Finding the strain along a shortest lattice vector under uniaxial stress at which Bi2Te3 (single layer) reaches a set electron affinity

For Bi2Te3 (single layer), find the strain along a shortest lattice vector under uniaxial stress at which the electron affinity comes to 4.25 eV within 0.01 eV. Each run is a calculation with PBEsol in GPAW 26.7.0 with local orbitals. At settings other than 0, +1, +2 and +3 %, no runs are possible.

The first run, at 0 %, gives 4.23 eV. Result of the first run: too low, at an extreme setting. That leaves the settings on one side only. Next: +2 %, which gives 4.37 eV. The target lies between the results at 0 % and +2 %, so +1 %, between the two, comes next and gives 4.29 eV. As the target of 4.25 eV sits between the results of the neighbouring settings 0 % and +1 % and neither is within the tolerance, no setting fits. 0 % is the closer of the two, at 4.23 eV. Drawing a straight line between the two results, the target would be met at about +0.3 %.